Matching a wanted minimum optical phonon frequency within crystals that contain silver

The aim is to find, among 10 crystals that contain silver, one with a minimum optical phonon frequency of 56.2 cm⁻¹ to within 2.0 cm⁻¹. Each candidate is calculated in turn with SevenNet-l3i5+D3(BJ) in SevenNet.

Earlier calculations give the bulk modulus of each candidate:

| candidate | structure | bulk modulus (GPa) |
|---|---|---|
| LaAgTeO | P3m1 | 59.67 |
| Li3AgCl4 | R-3m | 35.77 |
| LaAgSeO | P3m1 | 65.43 |
| Li3AgF4 | R-3m | 74.67 |
| LiTaNbAgO6 | R3 | 85.09 |
| LiNbAgSbO6 | R3 | 151.70 |
| Li3AgBr4 | R-3m | 33.85 |
| CdAg2GeSe4 | I-42m | 52.21 |
| Na3Ag2Cl5 | C2/m | 35.32 |
| Cr2CuAgO4 | C2/m | 138.78 |

For crystals that contain silver, earlier results link a higher bulk modulus to a higher minimum optical phonon frequency in most cases. Candidates are picked with this in mind. Starting with LaAgSeO, we obtain 39.4 cm⁻¹. The result falls short of the target. We move to a higher bulk modulus and take LiTaNbAgO6 (85.09 GPa), which yields 80.1 cm⁻¹. A straight line through the last two results puts the target at a bulk modulus of about 73.55 GPa. Of the remaining candidates, Li3AgF4 comes nearest (74.67 GPa), and it gives 55.5 cm⁻¹. The result is close enough to 56.2 cm⁻¹, and this crystal completes the search.